# Finding a match for a specified formation energy among crystals that contain copper

We searched among 12 crystals that contain copper for one with a formation energy of -0.78 eV/atom, within 0.06 eV/atom, calculating the formation energy with PBE in VASP for one candidate at a time. The table below lists the mean nearest-neighbour distance of each candidate, as known from earlier calculations.

| candidate | structure | mean nearest-neighbour distance (Å) |
|---|---|---|
| Ni3Cu2AgBi2 | Pmm2 | 2.63 |
| TaCuS2 | P6_3mc | 2.31 |
| CuAgAu2 | P4/mmm | 2.76 |
| LiCuIBr | R3m | 2.55 |
| Al2GaIn3Cu6O12 | P-31m | 1.92 |
| TaAl8CuRh2 | Cmmm | 2.59 |
| Cu5Ag7Sn3Sb | Pmm2 | 2.81 |
| In2Cu3PdSn2 | Pm | 2.71 |
| In6Ni4CuAu | Immm | 2.65 |
| Sr2CuWO6 | Fm-3m | 2.13 |
| Al4NiCu2Pt | Pmmm | 2.57 |
| LiCuCl2 | R-3m | 2.57 |

The choice of candidates was guided by earlier results for crystals that contain copper, in which a larger mean nearest-neighbour distance mostly goes together with a higher formation energy.

We began with CuAgAu2, for which the calculation yields -0.06 eV/atom.

As the value lies above the target, the search continued with LiCuIBr, which has a smaller mean nearest-neighbour distance of 2.55 Å and gives -0.83 eV/atom.

Its value matches the target of -0.78 eV/atom within the tolerance, so this is the crystal that was sought.